At which biaxial strain in the (001) plane does the strain normal to the plane of Si2GeSn3N8 (C2) come to -0.741 %, within a tolerance of 0.100 %? This is established through calculations with SevenNet-l3i5 using SevenNet 0.13.0. For this purpose, computations are limited to the values -1.5, -0.75, +0.75 and +1.5 %.

An initial calculation at -1.5 % yields 0.992 %.

The result so far is too high. The relation that a crystal that is stretched in a plane usually gets thinner across it determines the side on which the search continues, and the calculation at +0.75 % yields -0.516 %.

The last step went in the right direction but not far enough. The next run is therefore made at +1.5 %, further along, and gives -1.051 %.

The settings +0.75 % and +1.5 % are adjacent among those available, and the target of -0.741 % lies between their results, yet neither result falls within the tolerance. The closer of the two is +0.75 %, with -0.516 %. Linear interpolation between the two results places the target at about +1.07 %.